The question here is at which pressure the volume per atom of Al4SbAsN2 (P3m1) reaches 15.3 Å³, within 0.1 Å³. Calculations with PET-OMat-S in UPET answer it. Keep in mind that we can only run the calculations at 0, 5, 10, 15 and 20 GPa, so the answer has to be one of those settings.

Starting at 0 GPa, the value is 16.2 Å³. The current result is too high, and pressure lowers the volume per atom. Putting those two together, the next setting to try was 10 GPa. It gave 14.8 Å³.

The last two points, joined by a straight line, hit the target at about 6.4 GPa. The nearest setting to that is 5 GPa, which comes out at 15.3 Å³. That is within the tolerance, so the search stops here.